# Tuning the minimum direct gap of C (diamond) by shear strain ε_xy

For C (diamond), we look for the shear strain ε_xy that gives a minimum direct gap of 5.40 eV within 0.02 eV. The minimum direct gap is calculated with LDA, using the unnamed code. Only the following settings can be used in a run: 0, +0.29, +0.57, +0.86, +1.14, +1.43, +1.71 and +2 %.

The first run, at 0 %, gives 5.62 eV. The result of the first run, made at the edge of the range of settings, was above the target. This leaves settings on one side only. Of these, +0.57 % is run next, with the result 5.44 eV.

That was a step in the right direction, though not far enough. At +0.86 %, further on, the result is 5.35 eV. No available setting meets the tolerance. The settings +0.57 % and +0.86 % are neighbours, and the target of 5.40 eV falls between their results. Of these, +0.57 % comes closest, with 5.44 eV. Linear interpolation between them places the target at about +0.70 %.